You want to know which of 10 crystals that contain phosphorus comes to a Young's modulus of 397.19 GPa, give or take 9.00 GPa. I work through them one at a time with r2SCAN+D3(BJ) in VASP 6.6.1.

We already have the volume per atom for every candidate from earlier calculations. They are:

```
candidate         volume per atom (Å³)
Al3Sb2P (Imm2)                   25.80
In3SbAsP (Imm2)                  29.21
AlGePS (P3m1)                    21.78
PBr3 (P6_3)                      33.36
Al4As3P (P-43m)                  21.95
AsPTe3 (C2/m)                    27.91
Al4PN3 (P-43m)                   12.44
AlSnPS (P3m1)                    24.25
PI3 (P6_3)                       40.34
BP (zinc blende)                 11.49
```

For crystals that contain phosphorus, earlier results show the Young's modulus mostly falling as the volume per atom rises. I use this to pick the next candidate. For AsPTe3, the first candidate, the Young's modulus comes out at 57.19 GPa. The result falls short, so a crystal with a smaller volume per atom comes next. For BP (11.49 Å³) I get 399.06 GPa. It falls within the tolerance, so this crystal is the one, found after two runs.